Search for the share of Sb replaced by As that gives AlGa4Sb5 (Imm2) a target lattice parameter b

At which share of Sb replaced by As does AlGa4Sb5 (Imm2) have a lattice parameter b of 21.192 Å? A deviation of up to 0.060 Å is accepted. The search uses optB88-vdW calculations run in CP2K 2026.2. Only the settings 0, 40, 60, 80 and 100 % are available for runs.

The search starts at 100 %. The result is 20.397 Å. The first run used a setting at one end of the range. Its result was too low. Only settings on one side now remain. The next run uses 80 %. It gives 20.746 Å. A linear estimate from the last two runs gives about 54 %. The closest setting available is 60 %. The run there gives 21.077 Å. The result moved toward the target but did not reach it. So the search continues to 0 %. It gives 22.112 Å. The target lies between the results at 0 % and 60 %. The next run is at 40 %, between the two. It gives 21.395 Å. The settings 40 % and 60 % are neighbours in the range. The target of 21.192 Å lies between their results. Neither result is within the tolerance. The closer one is 60 %, with 21.077 Å. A straight line between the two results reaches the target at about 53 %.

Below, the runs are listed in the order in which they were carried out.

```json
[
  {"share replaced (%)": 100, "b (Å)": 20.397},
  {"share replaced (%)": 80, "b (Å)": 20.746},
  {"share replaced (%)": 60, "b (Å)": 21.077},
  {"share replaced (%)": 0, "b (Å)": 22.112},
  {"share replaced (%)": 40, "b (Å)": 21.395}
]
```